**Which strain along [010] under uniaxial stress gives AlInS3 (Cm) the wanted band gap**

This exercise finds the strain along [010] under uniaxial stress giving AlInS3 (Cm) a band gap of 0.96 eV, within 0.01 eV. All runs are PBE+D3(BJ) calculations in VASP 6.6.1. The calculations can be set up for the following settings and no others: -3, -2, -1 and 0 %.

At 0 %, the first calculation yields 1.14 eV.

The first result, taken at an end of the range, was too high. This leaves only one direction open. Running with -1 % gives 1.07 eV.

Fitting a straight line to the last two results puts the target near -2.6 %. The run at -3 %, the nearest setting, gives 0.85 eV.

The last two runs define a line that meets the target near -2.0 %. Running at -2 %, the nearest setting, gives 0.96 eV.

The value is close enough to the target, so the search ends after four runs.